# Searching crystals that contain hafnium for a wanted formation energy

Here it is shown how one of 12 crystals that contain hafnium can be found with a formation energy within 0.1000 eV/atom of -3.1702 eV/atom. Each calculation is made with r2SCAN in VASP 6.6.1 and covers a single candidate. Earlier calculations have provided the mean nearest-neighbour distance of all candidates. They are collected in the following table.

| candidate | structure | mean nearest-neighbour distance (Å) |
|---|---|---|
| Hf5P4C | I4/m | 2.4295 |
| SrHfO3 | Cmcm | 2.1799 |
| Hf2CS | P6_3/mmc | 2.3769 |
| BaHfP2O8 | P-3m1 | 1.6853 |
| Zr3HfNbC3N2 | Imm2 | 2.2646 |
| Zr2HfMoN4 | Cm | 2.2414 |
| HfTiNb2Si4 | Pmmm | 2.6143 |
| Hf2Ag | I4/mmm | 2.9969 |
| HfO2 | rutile | 2.0785 |
| Hf2Ta3NbC6 | Pm | 2.2456 |
| HfSiO4 | P6_3mc | 1.6702 |
| HfGeO3 | cubic perovskite | 2.2008 |

The choice of candidates can be guided by earlier results for crystals that contain hafnium. In those, the formation energy was mostly higher when the mean nearest-neighbour distance was larger. First, HfSiO4 is calculated, and a value of -3.3105 eV/atom is found. A larger mean nearest-neighbour distance should bring the value up, so BaHfP2O8 is chosen, with 1.6853 Å. Its result is -3.1745 eV/atom. Since the result is close enough to the target, -3.1702 eV/atom, this crystal is taken as the answer.